Candidates: 10 crystals of space group Imm2. The volume per atom of each is calculated in turn with PET-OMat-S+D3(BJ) in UPET until one reaches 23.1 Å³ within 0.9 Å³.

The table below gives the mean atomic mass of every candidate, which is known beforehand.

```
candidate     mean atomic mass (u)
CsRbTl2BrCl5                  88.4
In2B3PN4                      34.9
YScInN3                       48.5
Ga2SeS                        62.6
YScGaN3                       40.9
In3AsP2                       80.2
CuSi2P3                       35.4
WMo3Se8                       92.0
AlB3As4                       44.9
CdHg2Te3                     149.4
```

Guide for crystals of space group Imm2: a higher mean atomic mass mostly means a larger volume per atom, according to earlier results.

Starting with In3AsP2, the calculated volume per atom is 26.5 Å³. The last value is too high. Moving to a lower mean atomic mass, the next candidate is Ga2SeS, with 62.6 u. It gives 23.0 Å³. This is the crystal sought, and the search ends.